**Locating the biaxial strain in the (110) plane at which GaAs (zinc blende) attains a target volume per atom**

For GaAs (zinc blende), we seek the biaxial strain in the (110) plane that yields a volume per atom of 22.88 Å³ to within 0.04 Å³, by means of SevenNet-0+D3(BJ) calculations in SevenNet. The settings considered here are limited to -1, 0, +1 and +2 %.

Starting at -1 %, we obtain 22.64 Å³. The present value is too low. Because stretching a crystal usually gives it more volume, the appropriate next setting is 0 %, and this yields 22.89 Å³. As this matches 22.88 Å³ within the tolerance, the procedure is complete after two runs. The interpolated setting for exactly 22.88 Å³ is approximately -0.04 %.